Which of 9 crystals of space group Pm has a minimum direct gap of 0.99 eV within 0.07 eV? To answer this, the minimum direct gap was calculated candidate by candidate using r2SCAN+rVV10 in the unnamed code. Structural relaxation was carried out beforehand with PBEsol.

The following table lists the known mean atomic mass of each candidate.

| candidate | mean atomic mass (u) |
|---|---|
| Ag6WGeS8 | 72.5 |
| HfSi4GeN8 | 34.0 |
| Ag6MoGeS8 | 67.0 |
| HfSiGe2O8 | 40.0 |
| HfSi4CN8 | 29.6 |
| CrAg6GeS8 | 64.3 |
| HfTiSi4N8 | 32.2 |
| HfSi4PbN8 | 43.6 |
| ZrHfSi4N8 | 35.3 |

Earlier results for crystals of space group Pm show that those with a higher mean atomic mass mostly have a smaller minimum direct gap. This trend guided the choice of candidates.

The search starts with ZrHfSi4N8, which gives 2.65 eV.

Too high. Moving to a higher mean atomic mass, the next candidate is Ag6MoGeS8 (67.0 u), which yields 1.01 eV.

This crystal meets the criterion, and the search stops here.